**The share of Ni replaced by Pd at which YAlNi (P-62m) reaches a target mean nearest-neighbour distance**

For YAlNi (P-62m), we search for the share of Ni replaced by Pd that gives a mean nearest-neighbour distance of 2.6444 Å within 0.0030 Å. The calculations use LDA in SIESTA 5.4.2. Only the settings 0, 33.3, 66.7 and 100 % are open to calculation.

At 33.3 %, the first run yields 2.6516 Å. The value is too high. With only one run we cannot tell the direction, so we try 100 % as well and obtain 2.7283 Å.

The result moves away from the target. A run on the other side, at 0 %, gives 2.6346 Å. Since 0 % and 33.3 % are adjacent settings whose results lie on either side of 2.6444 Å, and neither lies within the tolerance, the search stops here. It reports 33.3 % as the closest, with 2.6516 Å, and estimates from a straight line that the target corresponds to about 19 %.